Among 12 crystals that contain gallium, we seek one with a Young's modulus of 106 GPa within 6 GPa. The calculations use MACE-MPA-0+D3(BJ) as implemented in MACE, one candidate at a time. The following table lists the mean nearest-neighbour distance of every candidate from earlier calculations.

\begin{tabular}{lrr}
\hline
candidate & structure & mean nearest-neighbour distance (Å) \\
\hline
AlGa5SbAs5 & P2 & 2.471 \\
Ga3Te2Se & Cm & 2.511 \\
Al2GaInCu4O8 & P2/m & 1.894 \\
Ga3InTeSe3 & P3m1 & 2.536 \\
Zn2Al2GaInO8 & Cm & 1.931 \\
AlGa4Sb5 & I-4m2 & 2.652 \\
GaCu2BS4 & I-4 & 2.064 \\
GaIn4Sb2As3 & Cm & 2.616 \\
GaCuS2 & R-3m & 2.192 \\
MgScGaO4 & R3m & 1.979 \\
YAlGaN3 & P2\_1 & 1.956 \\
Al4Ga2In2Te3Se5 & Pm & 2.517 \\
\hline
\end{tabular}

Previous results on crystals that contain gallium indicate that the Young's modulus is mostly lower where the mean nearest-neighbour distance is larger. The search relies on this trend. Our first candidate, AlGa4Sb5, yields 67 GPa. Since the value is below the target, we try AlGa5SbAs5, with a smaller mean nearest-neighbour distance of 2.471 Å. This gives 85 GPa. A straight line through the last two results puts the target at a mean nearest-neighbour distance of about 2.260 Å. Among the remaining candidates, GaCuS2 comes nearest, at 2.192 Å. It gives 58 GPa. GaCuS2 departs from the expected trend. Its result lies further from the target. Other factors besides the mean nearest-neighbour distance must matter. Since the value is below the target, we try Zn2Al2GaInO8, with a smaller mean nearest-neighbour distance of 1.931 Å. This gives 178 GPa. We draw a straight line through the last two results. It places the target near a mean nearest-neighbour distance of 2.088 Å. The nearest remaining candidate, GaCu2BS4 at 2.064 Å, gives 106 GPa. With this result inside the tolerance, the search identifies this crystal and stops.